Calculations with PBEsol in Quantum ESPRESSO are used to determine the strain along [111] under uniaxial stress at which Sc3SnB (Pm-3m) attains a density of 4.485 g/cm³, to within 0.005 g/cm³. It should be kept in mind that the available settings are restricted to -2, -1, 0, +1 and +2 %, and no calculation can be performed between or beyond them.

The search opens with a run at 0 %, which gives 4.510 g/cm³. It is known that stretching a crystal usually lowers its density. With the current value too high, this fixes the side on which the search must continue, and the run with +2 % returned 4.459 g/cm³. A linear estimate from the last two results places the target at about +1.0 %, so the next run is made at +1 %, the closest setting available, and gives 4.485 g/cm³. This lies within the tolerance, and the search ends here.

The table below summarises the full sequence of runs just described, from the first to the last.

```json
[
  {"strain (%)": 0, "density (g/cm³)": 4.510},
  {"strain (%)": 2, "density (g/cm³)": 4.459},
  {"strain (%)": 1, "density (g/cm³)": 4.485}
]
```